Which of these 11 crystals of three elements has a formation energy of -0.892 eV/atom, within 0.100 eV/atom? The formation energy is calculated with r2SCAN in VASP 6.6.1, one candidate at a time. The mean nearest-neighbour distance of each candidate comes from earlier calculations and is collected in the following table.

```
candidate  structure  mean nearest-neighbour distance (Å)
TaSbO5          I4mm                                 1.90
Sr2WO4        I4/mmm                                 2.14
ZrWN              Cm                                 2.13
In7As6P          R3m                                 2.62
NbReW           Cmme                                 2.71
Hf5CN4          R-3m                                 2.26
La3ScO6         Amm2                                 2.25
CaPd2P2       I4/mmm                                 2.48
Al4PN3            Cm                                 1.96
ZrHfO4        Pmn2_1                                 2.09
Ga6Sb5As          Cm                                 2.59
```

The choice here is guided by earlier results for crystals of three elements, where a larger mean nearest-neighbour distance has mostly come with a higher formation energy.

The first crystal calculated is TaSbO5. Its formation energy is -2.088 eV/atom.

To bring the value up, a crystal with a larger mean nearest-neighbour distance is needed. ZrWN, with a mean nearest-neighbour distance of 2.13 Å, gives -0.847 eV/atom.

The result falls within the tolerance, so this crystal is the answer and no more candidates need checking.